Screening crystals of three elements for a chosen volume per atom

Question: which of the 13 crystals of three elements has a volume per atom of 13.35 Å³, within 0.70 Å³? I calculate the volume per atom with PBE in VASP, one candidate at a time.

The candidates with their known mean atomic mass:

```
candidate  structure  mean atomic mass (u)
Ga2BAs3        I-4m2                  62.5
TiBr2F        P6/mmm                  56.7
TaSi2Ge3      P6/mmm                  75.8
ZrBiBr          Pnma                 126.7
MgCd3Se3        P3m1                  85.5
Mg3GeN        P6/mmm                  31.9
Mg5ZrN2       P6/mmm                  30.1
DyBe2F2        P-6m2                  43.7
Na3AuBi        Pm-3m                  95.0
LiAl5B          R-3m                  21.8
LiAgC         P4/mmm                  42.3
ReBiH4         F-43m                  66.5
KLiF2           R-3m                  21.0
```

In earlier results for crystals of three elements, mean atomic masses and volumes per atom mostly rise together, a higher mean atomic mass with a larger volume per atom. That guides which candidate I try. The first crystal I calculate is TaSi2Ge3, with a volume per atom of 27.72 Å³. Since the value is too high, I pick KLiF2, whose mean atomic mass is lower at 21.0 u. Result: 13.31 Å³. This is the crystal sought. Search finished after two runs.